Among 11 crystals of three elements, one is sought whose minimum direct gap lies within 0.10 eV of 2.59 eV. The minimum direct gap is obtained candidate by candidate from PBE0 calculations in PySCF 2.15.1. The geometries were taken from an earlier relaxation with PBEsol.

The following table gives the known mean atomic mass of every candidate.

\begin{tabular}{lrr}
\hline
candidate & structure & mean atomic mass (u) \\
\hline
LiGaS2 & P3m1 & 35 \\
Al4Bi3As & P-4m2 & 101 \\
ZnCdTe2 & P3m1 & 108 \\
Cd2TeSe & R3m & 108 \\
HfSiO4 & Cmmm & 45 \\
LiInS2 & P3m1 & 46 \\
GaBP2 & P3m1 & 36 \\
HfNiGe & half-Heusler & 103 \\
LiAlS2 & P3m1 & 25 \\
TiSiO4 & F-43m & 23 \\
Ca2BiI & P3m1 & 104 \\
\hline
\end{tabular}

The choice is guided by earlier results for crystals of three elements, in which a higher mean atomic mass is mostly accompanied by a smaller minimum direct gap.

1. LiAlS2 is taken first. Its minimum direct gap is 3.26 eV.
2. The result exceeds the target. The next candidate is therefore LiInS2, whose mean atomic mass is higher at 46 u, and it yields 2.30 eV.
3. Linear estimation from the last two results points to a mean atomic mass near 40 u. GaBP2, whose mean atomic mass is 36 u, is the closest left, and it gives 2.56 eV.

With the target of 2.59 eV met within the tolerance, the search ends here, after three runs, with this crystal.